## Search over thickness of a film with (11-20) faces for the density of states near the Fermi level of CoPdO2 (R-3m)

Goal: find the thickness of a film with (11-20) faces at which the density of states near the Fermi level of CoPdO2 (R-3m) reaches 0.78 states/eV per atom, within 0.02 states/eV per atom. Calculated with PBEsol in SIESTA. Note on geometry. Relaxed earlier with PBE, a different method. We can compute at 4.3, 5.7, 7.2 and 8.6 Å and at no other settings.

First run at 4.3 Å: 0.98 states/eV per atom. The value from the first run was too high. That run was already at an end of the available settings. So the search moves to the one side left. Next is 7.2 Å, with 0.68 states/eV per atom.

Bracketed between 4.3 Å and 7.2 Å. At 5.7 Å: 0.78 states/eV per atom. Close enough to 0.78 states/eV per atom. Search done after three runs.